Given 15 crystals that contain magnesium, we look for one whose effective electron mass equals 0.31 mₑ within 0.01 mₑ, calculating candidates one by one with PBEsol in Quantum ESPRESSO 7.5.

From earlier calculations, the candidates have the following band gap:

```
candidate,structure,band gap (eV)
MgZnGe2O6,R3,2.974
MgCd2Te2Se,Cm,0.969
MgZn3O4,Cmc2_1,1.294
Mg6As2PBr3,R32,0.598
CsMgAgSe2,P-4m2,0.447
MgCd3Te4,P-43m,1.040
MgZnSiGeP4,I-4,1.214
Na2Mg2CS,P4mm,0.667
MgZn2CdO4,I-42m,0.806
CaMgSi2O6,R-3,5.276
MgZnO2,P-6m2,1.211
KMgH3,cubic perovskite,2.384
MgZn3Ge4O12,C2,2.124
Mg2Hg2SeS3,Fmm2,0.863
BaMgSO,R3m,2.518
```

In earlier results for crystals that contain magnesium, crystals with a larger band gap mostly have a larger effective electron mass. This rule, which applies to crystals that contain magnesium, directs the search.

Start with MgZnO2. The result is 0.24 mₑ. This is too low, so a crystal with a larger band gap is tried next: MgZn3Ge4O12, whose band gap is 2.124 eV. It gives 0.29 mₑ. The line through the two most recent results reaches the target near a band gap of 2.489 eV. We take BaMgSO (2.518 eV) and obtain 0.31 mₑ. This is the required crystal. The search took three runs.